PBEsol calculations in VASP 6.6.1 locate the biaxial strain in the (001) plane that gives Ti4Si3Ge (P2/m) a density of 5.01 g/cm³, within 0.01 g/cm³. The setup permits calculations at -2.4, -1.6, -0.8 and 0 % and at no other settings.

The first run, at 0 %, gives 4.97 g/cm³. The current result is too low, and stretching a crystal usually lowers its density. The search therefore tries -1.6 % next and obtains 5.05 g/cm³. The straight line through the two latest runs hits the target at about -0.80 %. We take -0.8 %, the nearest setting, and obtain 5.01 g/cm³. That meets the target of 5.01 g/cm³ within the tolerance, and the search stops.